A search over crystals of space group Cm for a given effective electron mass

Which of the 10 crystals of space group Cm reaches an effective electron mass of 0.8 mₑ, within 0.1 mₑ? The candidates are calculated in turn with PBEsol, using SIESTA. The band gap of each candidate is known from earlier calculations and is listed in the following table.

```
candidate     band gap (eV)
Zr3HfO8               4.344
AlGaIn3As2P3          0.674
SiGe3Sn2N8            0.844
Al6PN5                0.576
Ga2In3As2P3           0.385
Sc2AsN                1.020
AlB3PN3               0.486
ScAl2N3               2.566
Sc2InBN4              0.903
AlGa2N3               2.648
```

Earlier results for crystals of space group Cm show that those with a larger band gap mostly have a larger effective electron mass. This guides the choice of the next candidate.

The search opens with Al6PN5. Its effective electron mass is 0.3 mₑ. This is too low, so a crystal with a larger band gap is chosen next: Sc2InBN4, with a band gap of 0.903 eV. It gives 0.2 mₑ. The result for Sc2InBN4 moved away from the target, against the rule of thumb, so the band gap is not all that counts. The search continues. Since the value lies below the target, ScAl2N3 follows, with its larger band gap of 2.566 eV. It yields 0.8 mₑ. Since this is within the tolerance, this crystal is the one that was looked for.